Search for a given band gap among crystals of space group C2/m

The question addressed here is which of 8 crystals of space group C2/m has a band gap of 1.22 eV, within 0.05 eV. The band gap is calculated for one candidate at a time with WC in GPAW. The crystal structures used in these calculations had previously been relaxed with PBE+D3(BJ).

The following table lists the candidates together with their mean atomic mass, which is already known.

```
candidate     mean atomic mass (u)
Sc2Bi2As3I3                  111.3
VCl2                          40.6
Sc2Bi2As3Br3                  97.2
InCuBr4                       83.0
NbS2Cl2                       45.6
Mg2ZnCl6                      36.3
AlCuBr4                       68.4
GaCuBr4                       75.5
```

Among crystals of space group C2/m, previous calculations indicate that a higher mean atomic mass generally accompanies a smaller band gap. The search is directed accordingly.

The search begins with NbS2Cl2, for which the calculation gives 1.33 eV. Because this value is above the target, the next calculation concerns AlCuBr4, whose mean atomic mass is higher, at 68.4 u. It returns 1.19 eV. Accordingly, this is the crystal sought, and no further candidates need to be examined.